Tuning the density of Mg2TeSe (I-42d) by biaxial strain in the (001) plane

At which biaxial strain in the (001) plane does the density of Mg2TeSe (I-42d) come to 3.47 g/cm³, within 0.01 g/cm³? The question is addressed by calculations with vdW-DF-cx, carried out in SIESTA. Calculations are available only at -2.4, -1.2, 0, +1.2 and +2.4 %, so the question can be answered only for these settings.

Starting at 0 %, the calculation returns 3.49 g/cm³. It is known that stretching a crystal usually lowers its density. With the current value too high, the search therefore continues at +2.4 %, where the result is 3.45 g/cm³. Drawing a straight line through the two most recent results puts the target near +1.2 %. The closest setting that can be used, +1.2 %, yields 3.47 g/cm³. This lies within the tolerance, and the search ends.